To find the biaxial strain in the (001) plane that brings the volume per atom of TiSi3O8 (P2/m) to 8.735 Å³ within 0.007 Å³, a series of optB88-vdW calculations was run in SIESTA. Calculations are, however, available only at 0, +0.5, +1 and +1.5 %, so the answer must be drawn from these settings alone.

We begin at 0 %, which gives 8.695 Å³. It is known that stretching a crystal usually gives it more volume. As the result obtained so far is too low, the search moves accordingly to +1 %, where the value is 8.782 Å³.

On a linear estimate, the target should be met at approximately +0.46 %. The closest setting on offer is +0.5 %, and there the result is 8.738 Å³. With the target met to within the tolerance, nothing further is required.